The aim is to find the pressure at which the density of AlP (zinc blende) reaches 2.475 g/cm³, within 0.007 g/cm³. Calculations with optB86b-vdW in VASP are used to answer this. The choice is limited to 0, 1.5, 3 and 6 GPa, because runs were possible only at these settings.

A first run at 0 GPa results in 2.328 g/cm³. Up to this point the value was too low. It is known that pressure raises the density, so the search moved to 3 GPa and obtained 2.406 g/cm³. A linear estimate from the last two runs puts the target at about 5.7 GPa, so the next run is at 6 GPa, the nearest setting available. It gives 2.477 g/cm³. The difference from the target is within the tolerance, and the search was complete after three runs.